### Biaxial strain in the (100) plane as a handle on the mean nearest-neighbour distance of Sr2PdO3 (Immm)

Which biaxial strain in the (100) plane gives Sr2PdO3 (Immm) a mean nearest-neighbour distance of 2.175 Å, within 0.003 Å? Calculations with PBE in CP2K 2026.2 will tell us. Before guessing, remember that the setting can only be -1.5, -0.75, 0, +0.75 and +1.5 %, because those are the runs we are able to do.

First we try +0.75 %, which gives 2.209 Å.

We are too high at this point. The physics helps here: stretching a crystal usually moves its atoms apart. So we move to -0.75 %, and that gives 2.176 Å.

So we are within the tolerance of the target and can stop here.